The aim here is to find the biaxial strain in the (001) plane at which Ge2N2O (Cmc2_1) attains a density of 4.63 g/cm³, to within 0.01 g/cm³. The answer comes from calculations with PBEsol, run in GPAW 26.7.0. Within this study, a crystal can be computed at -1.6, -0.8, 0, +0.8 and +1.6 % only.

The first run, at 0 %, gives 4.50 g/cm³. It is well established that stretching a crystal usually lowers its density. As the current result was too low, the setting -0.8 % was the sensible next choice, and it returned 4.57 g/cm³.

The two latest results, joined by a straight line, suggest about -1.49 %. At -1.6 %, the closest available value, the calculation gives 4.63 g/cm³. This meets the target within the tolerance, and three runs were needed in all.

The runs described above are gathered here in a single table, arranged in the order of their execution.

| strain (%) | density (g/cm³) |
|---|---|
| 0 | 4.50 |
| -0.8 | 4.57 |
| -1.6 | 4.63 |